## Adjustment of the lattice parameter a of Ca2AsCl (P3m1) by variation of the share of Cl replaced by Br

This page records a search for the share of Cl replaced by Br that gives Ca2AsCl (P3m1) a lattice parameter a of 4.3850 Å, within 0.0020 Å. All runs were made with PBE in SIESTA 5.4.2. The runs are restricted to 0, 33.3, 66.7 and 100 %.

First, 33.3 % is tried. This gives 4.3738 Å. This lies below the target. To see which way to go, a second run is made at 100 %, which gives 4.3944 Å.

The linear estimate from the last two runs is about 70 %. At 66.7 %, the closest setting available, 4.3852 Å is obtained. With this, the target of 4.3850 Å is met within the tolerance, and the search is ended.